The question here is at which strain along [0001] under uniaxial stress the volume per atom of ReSnSeS3 (P3m1) reaches 20.09 Å³, within 0.04 Å³. It is answered with PBE+D3(BJ) calculations in GPAW 26.7.0. For this question the available runs cover -1.2, 0, +1.2 and +2.4 % only.

The opening run is made at 0 % and comes out at 20.20 Å³.
The value so far is too high, and since stretching a crystal usually gives it more volume, the next setting to try is -1.2 %, which gives 20.02 Å³.
Between the neighbouring settings -1.2 % and 0 % the result passes the target of 20.09 Å³, but neither of them lands within the tolerance. The best available is -1.2 %, which gives 20.02 Å³, and a straight line drawn between the two results meets the target at about -0.7 %.